# Finding the biaxial strain in the (0001) plane at which AlBPN (P3m1) has the required volume per atom

This section looks for the biaxial strain in the (0001) plane at which the volume per atom of AlBPN (P3m1) is 10.85 Å³, within 0.03 Å³. All runs use r2SCAN in VASP 6.6.1. Calculations can be carried out only at the following settings: -3, -2, -1 and 0 %.

A first run at 0 % yields 11.45 Å³.

Because stretching a crystal usually gives it more volume, a value that is too high indicates which side to search next. The choice is -2 %, giving 11.06 Å³.

Using a straight line through the last two runs, the estimate is about -3.1 %. The nearest setting, -3 %, yields 10.87 Å³.

The search is complete, since this value is within the tolerance.